Screening crystals of space group Amm2 for a target maximum instantaneous d-shell moment

Which of the 12 crystals of space group Amm2 reaches a maximum instantaneous d-shell moment of 2.68 μB, within 0.03 μB? To answer this, PBEsol+DMFT calculations in w2dynamics are run for one candidate at a time. Relaxation of the crystal structures had been done beforehand with r2SCAN. The DMFT results are for the paramagnetic state at 600 K. From earlier calculations, the maximum lasting d-shell moments of the candidates are as follows.

| candidate | max. lasting moment of a d shell (μB) |
|---|---|
| Nb2WCN2 | 0.000 |
| Ti2Pd3WGe3 | 0.293 |
| Ti2Pd3MoGe3 | 0.298 |
| In12FeOs3 | 0.126 |
| NiCu2Sn | 0.072 |
| TiNbAl4 | 0.098 |
| Ni2BC | 0.095 |
| Zr2HfTiN2 | 0.079 |
| WMoSiGe3 | 0.041 |
| V3CN2 | 0.101 |
| V2Co4SiGe3 | 2.069 |
| Ti3Ag5 | 1.101 |

Guiding the choice is a trend seen in earlier results for crystals of space group Amm2, where a larger maximum lasting d-shell moment mostly goes with a larger maximum instantaneous d-shell moment. The search opens with Ti3Ag5, which gives 1.91 μB. The value lies below the target, so the search turns to a larger maximum lasting d-shell moment and takes V2Co4SiGe3, at 2.069 μB. This gives 2.69 μB. Thus the crystal being looked for is found after two runs.